Here I looked for the biaxial strain in the (001) plane that gives TiW (Cmmm) a density of 12.194 g/cm³, allowing a deviation of 0.020 g/cm³. All runs used PBEsol in VASP 6.6.1. Since the calculations can only be done at -2, -1, 0, +1 and +2 %, the question really comes down to which of these settings gets closest.

At 0 %, the starting point, the result is 12.307 g/cm³. The current result is too high, and stretching a crystal usually lowers its density. Putting those two together, the next setting to try was +2 %. It gave 12.106 g/cm³. Drawing a straight line through the last two results puts the target at roughly +1.1 %. The closest setting I could use is +1 %, and it gives 12.200 g/cm³. That is close enough to 12.194 g/cm³, so no further runs were needed.

If it helps, this table lists each run from the first to the last.

```json
[
  {"strain (%)": 0, "density (g/cm³)": 12.307},
  {"strain (%)": 2, "density (g/cm³)": 12.106},
  {"strain (%)": 1, "density (g/cm³)": 12.200}
]
```